Target: a maximum gap near the Fermi level of 1.01 eV, within 0.02 eV, among 11 niobium-doped crystals. Each candidate is calculated in turn with GFN1-xTB in tblite. The distance to the site's neighbours of each candidate is known from earlier calculations:

```
candidate  crystal structure                                                                defect  mean distance to neighbours (Å)
WMo3Se8                 Pmm2                                            Nb-doped, cell of 24 atoms                           2.5383
WSe2                P6_3/mmc                                            Nb-doped, cell of 24 atoms                           2.5217
WS2                 P6_3/mmc                                            Nb-doped, cell of 24 atoms                           2.4306
W2MoS6                    Cm                                            Nb-doped, cell of 36 atoms                           2.4273
WMoS4                  P-6m2    Nb-doped, +3% biaxial strain in the (0001) plane, cell of 24 atoms                           2.4345
W3MoS8                  Pmm2                                            Nb-doped, cell of 24 atoms                           2.4280
WSeS                   P-6m2                                            Nb-doped, cell of 24 atoms                           2.4371
W3SeS5                    Cm                                            Nb-doped, cell of 27 atoms                           2.4439
WMoSeS3                 P3m1                                            Nb-doped, cell of 24 atoms                           2.4313
WMoSe4                 P-6m2  Nb-doped, −1.2% biaxial strain in the (0001) plane, cell of 24 atoms                           2.5177
MoS2                P6_3/mmc  Nb-doped, +1.5% biaxial strain in the (0001) plane, cell of 24 atoms                           2.4151
```

The choice is guided by earlier results for niobium-doped crystals: where the distance to the site's neighbours is larger, the maximum gap near the Fermi level is mostly smaller.

We start with Nb-doped W3SeS5, which gives 1.34 eV. Too high, so we move to a larger distance to the site's neighbours: Nb-doped WSe2, with 2.5217 Å, gives 1.03 eV. This is within tolerance of the target, 1.01 eV, so this crystal is the one sought. The search took two runs.